The target is a volume per atom of 10.12 Å³ for Nb3V2N5 (I4/mmm), within 0.01 Å³. To find the biaxial strain in the (001) plane that gives it, runs with PET-OMat-S in UPET 0.3.1 were made. Only the following settings are available for the runs: -1.5, -1, -0.5 and 0 %.

Starting at 0 %, the calculation yields 10.27 Å³. It is known that stretching a crystal usually gives it more volume. As the current value is too high, the next setting is −1 %, and it gives 10.12 Å³. With this, the search is complete after two runs.